This section searches for the uniaxial strain along x that gives LiNbO3 (R3c) a band gap of 3.38 eV, within 0.01 eV, using PBEsol in the unnamed code. Calculations are available only at the following settings: 0, +0.75, +1.5, +2.25 and +3 %.

Our first setting is +0.75 %. The result is 3.48 eV.

The result lies above the target. A second run at +2.25 % is needed to find the direction, and it gives 3.41 eV.

From a straight line through the last two points, the target should lie near +2.89 %. The nearest setting we can use is +3 %, and it gives 3.38 eV.

That is close enough to 3.38 eV to fall within the tolerance, and the search stops after three runs.